For ReO3 (ReO3 type), the pressure is sought at which the Drude plasma energy comes to 5.98 eV, with a tolerance of 0.02 eV. Each run uses PBEsol as implemented in the unnamed plane-wave code. The available runs are restricted to the settings 0, 5, 10 and 20 GPa.

The initial run is made at 20 GPa and gives 6.14 eV.

Because the initial run was made at the extreme setting and its value was too high, the search could continue in one direction only. At 5 GPa the value is 5.90 eV.

A linear estimate from the last two runs places the target near 10.0 GPa. The closest setting available, 10 GPa, yields 5.98 eV.

The result agrees with the target of 5.98 eV within the tolerance, so no further run is needed.